I tried to determine the strain along [11-20] under uniaxial stress at which MgH2O2 (P-3m1) reaches a volume per atom of 8.083 Å³, allowing a deviation of 0.005 Å³. All runs were done with PBE+rVV10L in VASP 6.6.1. Only -1, -0.5, 0, +0.5 and +1 % could be used as settings in my runs.

I started at +0.5 % and got 8.109 Å³.

Because stretching a crystal usually gives it more volume, and my value was too high, I tried 0 % next and obtained 8.085 Å³.

That is close enough to the target of 8.083 Å³, and the search ended after two runs.